For Ge (diamond), the question is which biaxial strain in the (001) plane gives a strain normal to the plane of −1.898 % within 0.200 %. Each run is a PBE calculation in VASP. Calculations are available only at -2.4, -1.2, +1.2 and +2.4 %.

The search begins at −2.4 % with a result of 1.771 %. So far the value is too high. It is known that a crystal that is stretched in a plane usually gets thinner across it. Accordingly +1.2 % is tried next and yields −0.876 %. A straight line through the last two runs reaches the target at about +2.6 %. The nearest available setting, +2.4 %, gives −1.762 %. With this run the target of −1.898 % is reached within the tolerance, after three runs in all.